# Locating a crystal with a set volume per atom among crystals of space group P4/mmm

The volume per atom of 14 crystals of space group P4/mmm is calculated one candidate at a time, with PBE in VASP, until one reaches 44.1 Å³ within 0.6 Å³.

Each candidate is listed with its known mean atomic mass:

```
candidate  mean atomic mass (u)
LuIn2BrO2                  86.1
Ga3BiO4                    60.3
YBe2Al2Au                  59.6
GaSb                       95.7
CsBe3Ag                    53.6
Ti3PdSi                    55.6
Cs2NdSe                   122.3
HfHF3                      47.3
Ge2Sb                      89.0
Pt2Te                     172.6
Al3B2Sb                    37.4
Cu3Pd                      74.3
Al3NiSn                    51.7
NbSnH2                     53.4
```

Within crystals of space group P4/mmm, earlier results show mean atomic mass and volume per atom mostly rising together, a higher mean atomic mass with a larger volume per atom. This guides the search.

Starting with Al3B2Sb gives a volume per atom of 20.9 Å³. The result lies below the target, so Cs2NdSe is tried next, as its mean atomic mass is higher (122.3 u). It gives 43.9 Å³. That is close enough to the target, and this crystal is the one looked for.